Among 10 films that contain arsenic, we look for one with an electron affinity of 3.91 eV within 0.03 eV, calculating candidates one at a time with SCAN in GPAW. All crystal structures were relaxed beforehand with PBE.

From earlier calculations, the candidates have the following band gaps.

<table>
<tr><th>candidate</th><th>crystal structure</th><th>film</th><th>band gap (eV)</th></tr>
<tr><td>Al6As5P(10-10)</td><td>P31m</td><td>6.0 Å</td><td>1.28</td></tr>
<tr><td>AlAs(110)</td><td>zinc blende</td><td>10.1 Å</td><td>1.08</td></tr>
<tr><td>InAs(110)</td><td>–</td><td>13 Å, As at the surface</td><td>0.66</td></tr>
<tr><td>GaAs(110)</td><td>zinc blende</td><td>8.1 Å</td><td>1.28</td></tr>
<tr><td>Al3GaAs3P(010)</td><td>Cm</td><td>8.0 Å</td><td>1.46</td></tr>
<tr><td>Al2GaAs2P(010)</td><td>Imm2</td><td>18.0 Å</td><td>1.32</td></tr>
<tr><td>Ga4In2SbAsP4(100)</td><td>–</td><td>8 Å, Sb at the surface</td><td>1.36</td></tr>
<tr><td>AlGa2As3(11-20)</td><td>P3m1</td><td>4.1 Å</td><td>1.94</td></tr>
<tr><td>Ga2InAsP2(100)</td><td>–</td><td>8 Å, As at the surface</td><td>1.48</td></tr>
<tr><td>GaIn2SbAs2(010)</td><td>Imm2</td><td>6.5 Å</td><td>0.43</td></tr>
</table>

The choice uses the trend found earlier for films that contain arsenic: a larger band gap mostly comes with a smaller electron affinity. InAs(110) comes first and gives 4.39 eV. Too high. The next candidate has a larger band gap: Al2GaAs2P(010), at 1.32 eV, gives 4.20 eV. A larger band gap should lower the result, so Ga2InAsP2(100) (1.48 eV) is calculated next, giving 3.90 eV. This is the crystal sought, and the search ends.